A volume per atom of 13.9 Å³, to within 0.5 Å³, is the aim of a search among 16 crystals of space group F-43m. Candidates are calculated one at a time with PBEsol in VASP 6.6.1.

Known values of the mean atomic mass are given for all candidates in the following table.

| candidate | mean atomic mass (u) |
|---|---|
| SrMgHfTiO6 | 43 |
| Ag2PdSn | 110 |
| GdScFe4 | 71 |
| TaAlCo4 | 74 |
| CaZrFe4 | 59 |
| BaCaScTaO6 | 50 |
| MgCr4CoO8 | 30 |
| CaMgCr4O8 | 29 |
| KLaHfTiO6 | 50 |
| MgZrZnRu | 70 |
| MgAgHgSn | 113 |
| ZrAl2Ru | 62 |
| GaAlAs2 | 62 |
| YScIr4 | 150 |
| CsRbYTlCl6 | 72 |
| Mn4NiCuO8 | 34 |

It is known from earlier results for crystals of space group F-43m that the volume per atom is mostly larger when the mean atomic mass is higher. The search is directed accordingly.

1. The search starts with CsRbYTlCl6, giving 35.1 Å³.
2. The value lies above the target. The next candidate, CaMgCr4O8, has a lower mean atomic mass (29 u) and yields 11.0 Å³.
3. A straight line through the last two results places the target at a mean atomic mass of about 34 u. Of the remaining candidates, Mn4NiCuO8 comes nearest (34 u) and gives 9.6 Å³.
4. Against the rule of thumb, the result for Mn4NiCuO8 lies further from the target, so other factors besides the mean atomic mass must play a role. The search continues. As the value is too low, CaZrFe4 is calculated next, its mean atomic mass being higher at 59 u. The result is 14.2 Å³.

This crystal matches the target of 13.9 Å³, and the search is stopped.